Objective: find the strain along [100] under uniaxial stress at which the volume per atom of ZrSiS (P4/nmm) reaches 17.21 Å³ within 0.01 Å³. Each run is a PBE calculation in VASP. Runs are available only at the following settings: -0.8, 0, +0.8 and +1.6 %.

At 0 %, the calculated value is 17.15 Å³. Because stretching a crystal usually gives it more volume, and the value obtained so far is too low, the search moves to +0.8 %. This run gives 17.21 Å³. This value lies within the tolerance around the target of 17.21 Å³, so the search stops here.